## Candidates for a given minimum direct gap among crystals that contain antimony

It is to be found which of 11 crystals that contain antimony reaches a minimum direct gap of 3.04 eV to within 0.10 eV. For this, r2SCAN calculations in GPAW are run on one candidate at a time. The following table gives the mean atomic mass, already known, for each candidate.

```
candidate	mean atomic mass (u)
Ta2SbAsO8 (P1)	57.21
GaB2Sb2As (Imm2)	68.30
AuSbS2 (R3m)	95.71
TaBi2SbO8 (P2/c)	70.72
Cs2AuSbCl6 (Fm-3m)	79.72
PbSbAsO6 (P312)	55.54
BiSbO4 (Cmmm)	65.79
KSb2 (C2/m)	94.21
Li2TlSb (Heusler)	85.00
ScCdSbS (R3m)	77.80
B3Sb2As (P3m1)	58.48
```

Earlier results for crystals that contain antimony show that those with a higher mean atomic mass mostly have a smaller minimum direct gap. This trend is used to guide the choice of candidates. A first calculation was made for BiSbO4, giving 2.43 eV. The value is too low. The search moves to a lower mean atomic mass. For Ta2SbAsO8, with 57.21 u, the result is 2.97 eV. With this result, the crystal sought is identified, and the search is stopped.